## Strain along [1-100] under uniaxial stress as a means of setting the volume per atom of Al2PN (R3m)

The question addressed here is what strain along [1-100] under uniaxial stress gives Al2PN (R3m) a volume per atom of 15.046 Å³, allowing a deviation of 0.010 Å³. It is answered by calculations with r2SCAN in VASP. Only the following settings can be computed: -0.8, 0, +0.8 and +1.6 %.

Starting at +1.6 %, the calculation returns 15.108 Å³. The result up to this point is too high. Given that stretching a crystal usually gives it more volume, the setting +0.8 % is taken next, and it gives 15.041 Å³. This result is close enough to the target, within the stated tolerance, and the search ends at this point. Between the runs, interpolation gives about +0.860 % as the setting for precisely 15.046 Å³.